**Li2Zn3Te4 (P-43m): setting the strain normal to the plane by varying the biaxial strain in the (111) plane**

A strain normal to the plane of 1.21 %, within 0.10 %, is targeted for Li2Zn3Te4 (P-43m) by varying the biaxial strain in the (111) plane. All runs were made in VASP with PBEsol. The available settings are limited to -1.6, -0.8, +0.8 and +1.6 %.

The first run, at +1.6 %, gives -1.12 %. The value so far is too low. Since a crystal that is stretched in a plane usually gets thinner across it, the next run uses -0.8 %, which gives 0.57 %. A linear estimate from the last two runs puts the target at about -1.71 %. The closest setting available, -1.6 %, was used and gives 1.15 %. That lies within the tolerance, and no further runs were needed.